Calculations with PBEsol in Quantum ESPRESSO were performed for one candidate at a time, to identify which of 9 films that contain oxygen has an electron affinity of 6.288 eV within 0.200 eV.

For each candidate, the band gap is available from earlier calculations and is given in the following table.

| candidate | crystal structure | film | band gap (eV) |
|---|---|---|---|
| MgSiO3(001) | C2/m | 22.1 Å | 2.8 |
| MgHf2O5(001) | Cmcm | 10.4 Å | 3.6 |
| Cu4SO(110) | P-43m | 6.4 Å | 0.6 |
| GeO2(100) | P4_2/mnm | 4.4 Å | 2.6 |
| GeSnO4(100) | Pmn2_1 | 7.7 Å | 0.5 |
| Al2O3(100) | – | 12 Å, Al at the surface | 4.4 |
| GaCuO2(11-20) | P6_3/mmc | 5.9 Å | 0.8 |
| HfTiO4(010) | P2_12_12 | 10.1 Å | 2.9 |
| LaYO3(010) | P2_1/m | 7.5 Å | 3.0 |

For films that contain oxygen, earlier results indicate that the electron affinity tends to be smaller when the band gap is larger. This was used to select the next candidate.

First, Cu4SO(110) was calculated. The result is 4.647 eV. The result is too low. The next candidate, GeSnO4(100), has a smaller band gap (0.5 eV) and gives 6.164 eV. This crystal meets the criterion, and the search stops here.